For Ca3HfTiO7 (I4mm), find the pressure that gives a lattice parameter a of 3.918 Å, within 0.006 Å. Method SevenNet-l3i5, program SevenNet. The settings are limited to 0, 4, 8, 12 and 16 GPa.

At 0 GPa the result is 4.009 Å.

The result so far is too high, and pressure usually shortens the lattice parameters. 4 GPa is therefore next and gives 3.975 Å.

The last two points, joined by a straight line, give about 10.7 GPa. Closest available is 12 GPa, giving 3.916 Å.

That meets the target of 3.918 Å within tolerance after three runs. Search complete.